The task is to find, among 13 crystals that contain copper, a crystal whose density is 6.43 g/cm³ within 0.20 g/cm³. Each candidate is calculated in turn with PBE, using GPAW. Each candidate comes with its mean atomic mass, which is already known:

```
candidate                  mean atomic mass (u)
NaLiCu2Te2 (P-3m1)                           69
RbCuF3 (cubic perovskite)                    41
CuRu3 (Pmm2)                                 92
Al3CuIr (P3m1)                               67
LiIn2Cu3 (P-3m1)                             71
Cu2Ru (antifluorite)                         76
TiCuRu2 (P4/mmm)                             78
GaCu6Sn (P-3m1)                              71
Sc3Cu2Ru (P-3m1)                             61
Cu2P2O7 (C2/m)                               27
Cu2Sb (P4/nmm)                               83
GaCuAsCl (Cc)                                61
Cs2CuF4 (I4/mmm)                             58
```

Guide for the search: in earlier results for crystals that contain copper, a higher mean atomic mass mostly came with a higher density.

For the first candidate, RbCuF3, the result is 4.83 g/cm³. This is too low, so the next candidate has a higher mean atomic mass: Cs2CuF4, at 58 u. It gives 4.81 g/cm³. The rule of thumb fails for Cs2CuF4, whose result moved away from the target. The mean atomic mass is therefore not the only thing that counts. As the result lies below the target, the next choice is LiIn2Cu3, with a higher mean atomic mass of 71 u. It gives 6.30 g/cm³. Its value matches the target of 6.43 g/cm³ within the tolerance, so this is the crystal we were looking for.